Using rev-vdW-DF2 in VASP, we look for the strain along [1-100] under uniaxial stress at which BN (P-6m2) has a maximum zone-centre phonon frequency without LO shift of 1388.16 cm⁻¹, give or take 6.00 cm⁻¹. Only the settings -4.5, -3, -1.5 and 0 % can be used for runs.

We start at 0 % and obtain 1344.76 cm⁻¹. With the first result too low and the first setting already at the edge of the range, there is only one direction left to search. Running −1.5 % next gives 1387.36 cm⁻¹. This meets the target within the tolerance, and the search is complete after two runs.